Matching a desired transverse speed of sound within a set of crystals that contain cobalt

The question here is which of 15 crystals that contain cobalt has a transverse speed of sound of 4.48 km/s, within 0.08 km/s. The transverse speed of sound is calculated with PET-OMat-S in UPET, one candidate at a time. We begin from the mean nearest-neighbour distance of each candidate, known from earlier calculations and shown in the table below.

```
candidate	structure	mean nearest-neighbour distance (Å)
Th3Co3SnPb2	Amm2	2.836
FeCo3Si3Ge	R3	2.316
In2CoCu	Heusler	2.754
Co2Ni4Pd	R-3m	2.473
Na2CoPbO4	C2/m	2.233
In2CoAuSn6	C2	2.718
NbCo6Mo	P4/mmm	2.526
MnCo7	Cmm2	2.460
Co3RuSi8	R-3m	2.319
Al2CoNi	P2_1	2.402
Co2Rh	CdI2 type	2.502
LiFe3Co3Si3Ge	R3m	2.365
Co2Ni2SiGe	P3m1	2.341
Al8CoNi3	Pm-3m	2.445
MnCoB	Pnma	2.117
```

For crystals that contain cobalt, a larger mean nearest-neighbour distance mostly goes with a lower transverse speed of sound, as earlier results show. We use this to choose among the candidates.

1. A first calculation for Al2CoNi yields a transverse speed of sound of 3.48 km/s.
2. This is too low, so we turn to a crystal with a smaller mean nearest-neighbour distance: MnCoB, with 2.117 Å. It gives 4.50 km/s.

It matches the target of 4.48 km/s, and the search stops with this crystal.